To find out which share of S replaced by Se brought the density of Zn2CdHgS4 (Pm) to 5.848 g/cm³ (within 0.040 g/cm³), I did a series of calculations in MACE 0.3.16 with MACE-MPA-0+D3(BJ). I was limited to runs at 0, 25, 50, 75 and 100 %, so no intermediate settings were tried.

The first run, at 75 %, gave 5.944 g/cm³. Too high, and one point was not enough to know the direction. A second run at 25 % gave 5.536 g/cm³.

The target was bracketed by the runs at 25 % and 75 %. A run at 50 %, between those, gave 5.741 g/cm³. The target of 5.848 g/cm³ could not be reached with the available settings. It sat between the results for the adjacent settings 50 % and 75 %, neither of which was within the tolerance. 75 % was the closer one, at 5.944 g/cm³, and linear interpolation suggested about 63 %.

For reference, these were all the runs, in the order they were done:

| share replaced (%) | density (g/cm³) |
|---|---|
| 75 | 5.944 |
| 25 | 5.536 |
| 50 | 5.741 |